A wanted surface energy among films with (110) faces that contain nitrogen

The search covers 12 films with (110) faces that contain nitrogen and looks for a surface energy of 3.5 J/m² ± 0.1 J/m². Each candidate gets its own LDA calculation in VASP 6.6.1. Each candidate already has a calculated mean nearest-neighbour distance. The values are these:

```
candidate,crystal structure,film,mean nearest-neighbour distance (Å)
ScAlN2(110),P4/mmm,8.5 Å,2.05
GaN(110),zinc blende,9.5 Å,1.89
Si2N2O(110),Cmc2_1,18.7 Å,1.65
LaLuN2(110),P4/mmm,9.9 Å,2.31
HfTiN2(110),P4/mmm,8.7 Å,2.07
VN(110),zinc blende,7.7 Å,1.82
TiN(110),rock salt,10.3 Å,2.03
ScInN2(110),P4/mmm,11.3 Å,2.21
BN(110),zinc blende,16.7 Å,1.53
InAlN2(110),I-42d,4.9 Å,1.88
ZrN(110),rock salt,9.6 Å,2.19
LuYN2(110),P4/mmm,9.5 Å,2.28
```

Among films with (110) faces that contain nitrogen, earlier results show that a larger mean nearest-neighbour distance mostly goes with a lower surface energy. This guides the choice. The first calculation treats Si2N2O(110) and yields 2.1 J/m². Since the value is too low, we choose BN(110), whose mean nearest-neighbour distance is smaller at 1.53 Å. Its result is 3.5 J/m². That is within the tolerance, so this crystal is the one sought. The search stops here.